# Search for the strain along [001] under uniaxial stress at which Ba3ZrTi2O9 (P4mm) reaches a target uniaxial stress

Which strain along [001] under uniaxial stress gives Ba3ZrTi2O9 (P4mm) a uniaxial stress of −0.618 GPa, within 0.100 GPa? This is determined with MACE-MPA-0+D3(BJ) in MACE. The available settings are limited to -1, -0.5, +0.5 and +1 %.

Starting at +1 % gives 0.980 GPa. The current value is too high. It is known that more stretching needs more tensile stress. The next setting is therefore −0.5 %, giving −0.569 GPa. This is within the tolerance. The search is complete after two runs.